For MoSi2 (I4/mmm), the thickness of a film with (110) faces giving a density of states at the Fermi level of 0.547 states/eV per atom, to within 0.010 states/eV per atom, was sought through a series of calculations with PBEsol in GPAW 26.7.0. The available settings were limited to 6.8, 9, 11.3 and 13.5 Å, and no runs were made at other values.

The search began at 9 Å, where the calculation gave 0.376 states/eV per atom. Because the value was too low and the direction of change was not yet known, 13.5 Å was tried next, with a result of 0.323 states/eV per atom. With the change in the wrong direction, the search went to the other side, to 6.8 Å. The result was 0.553 states/eV per atom. This was within the tolerance, and the search ended.